Candidates among films that contain niobium with a prescribed surface energy

Among 11 films that contain niobium, one with a surface energy of 2.682 J/m², within 0.090 J/m², was searched for by calculating candidates one by one with PBE in CP2K. Earlier calculations provide the mean nearest-neighbour distance for every candidate, as given below.

\begin{tabular}{lrrr}
\hline
candidate & crystal structure & film & mean nearest-neighbour distance (Å) \\
\hline
TaNbN2(010) & Imm2 & 4.3 Å & 2.08 \\
TaNbN(100) & P4/nmm & 4.7 Å & 2.08 \\
Ti2NbN3(010) & Immm & 6.5 Å & 2.08 \\
Nb2O5(010) & Pmmn & 12.9 Å & 1.87 \\
NbPt2(010) & Immm & 9.9 Å & 2.78 \\
NbWO4(010) & Cmmm & 14.1 Å & 1.97 \\
NbNO(100) & I4\_1md & 3.9 Å & 1.94 \\
NbRuO4(100) & Cmmm & 9.7 Å & 1.96 \\
TiNbSi4(110) & F222 & 4.1 Å & 2.50 \\
TiNbC(11-20) & P3m1 & 6.2 Å & 2.08 \\
NbAs(100) & I4\_1md & 8.6 Å & 2.59 \\
\hline
\end{tabular}

Guided by earlier results for films that contain niobium, candidates were chosen on the basis that a larger mean nearest-neighbour distance mostly goes with a higher surface energy among them.

1. With NbRuO4(100) as the first candidate, the surface energy is 1.058 J/m².
2. The result falls short of the target. Moving to a larger mean nearest-neighbour distance, we calculated TiNbSi4(110) (2.50 Å) and obtained 1.936 J/m².
3. Next, NbPt2(010) was chosen for its larger mean nearest-neighbour distance of 2.78 Å, since the previous value was too low. It yields 2.709 J/m².

Since its value matches the target of 2.682 J/m² within the tolerance, this crystal is the one that was looked for.